**Adjustment of strain along [0001] under uniaxial stress to reach a prescribed density for ZnSiN2 (R-3m)**

At which strain along [0001] under uniaxial stress does the density of ZnSiN2 (R-3m) come to 5.827 g/cm³, within 0.005 g/cm³? This is answered by PBEsol calculations carried out in VASP. Calculations can be carried out only at 0, +0.8, +1.6 and +2.4 %.

A first run is made at 0 %, giving 5.893 g/cm³.
It is known that stretching a crystal usually lowers its density. With the current value too high, +0.8 % was therefore chosen next, and 5.860 g/cm³ was obtained.
A linear estimate from the last two runs puts the target near +1.60 %. At +1.6 %, the closest setting available, 5.827 g/cm³ is obtained.
This result lies within the tolerance of the target value, so no further runs were made.